## Selection among crystals of two elements by density

This section describes a search among 10 crystals of two elements for one whose density equals 16.5 g/cm³, within 0.5 g/cm³. Each candidate is calculated individually with PBE in the unnamed plane-wave code.

The known values of mean atomic mass for the candidates are given below.

```
candidate,structure,mean atomic mass (u)
CuOs2,P6/mmm,148.0
Ta5W,Pmmm,181.4
BP,Ibam,20.9
OsSb3,Cu3Au type,138.9
YW3,Cu3Au type,160.1
Sc4Mo,Pm-3m,55.2
Os3Cl,Cu3Au type,151.5
Ti2C5,P-3m1,22.3
PdTe5,P-43m,124.1
FePt,WC type,125.5
```

Previous calculations on crystals of two elements show a tendency for the density to be higher when the mean atomic mass is higher. This tendency informs the choice of the next candidate.

1. The first candidate is Sc4Mo, whose density comes out as 3.6 g/cm³.
2. As the result is too low, a candidate with a higher mean atomic mass is taken next. For YW3 (160.1 u), the calculation gives 14.2 g/cm³.
3. Being below the target, this result points to a crystal with a higher mean atomic mass. Ta5W, whose mean atomic mass is 181.4 u, gives 16.5 g/cm³.

This crystal is therefore the one sought, and the search ends after three runs.